I search for the biaxial strain in the (0001) plane that gives GaSe (P-6m2) a minimum direct gap of 1.481 eV (tolerance 0.060 eV), calculating with HSE06 in VASP. Structure relaxation was done earlier, with PBE+D3(BJ). The settings available to me are 0, +1.2, +2.4 and +3.6 %, and no others.

Starting point: 0 %, giving 1.679 eV. Result of the first run too high, and that run used the extreme setting at its end of the range. So I can only move one way. +2.4 % gives 1.080 eV. Drawing a straight line through the last two results, I expect the target near +0.8 %. I run the closest setting, +1.2 %, and get 1.370 eV. Neither 0 % nor +1.2 % gets within the tolerance of the target, although 1.481 eV lies between their results and no setting lies between them. I record +1.2 % as closest, at 1.370 eV. By linear interpolation, 1.481 eV would be reached at about +0.8 %.

Table of all runs so far, in the order made:

| strain (%) | minimum direct gap (eV) |
|---|---|
| 0 | 1.679 |
| 2.4 | 1.080 |
| 1.2 | 1.370 |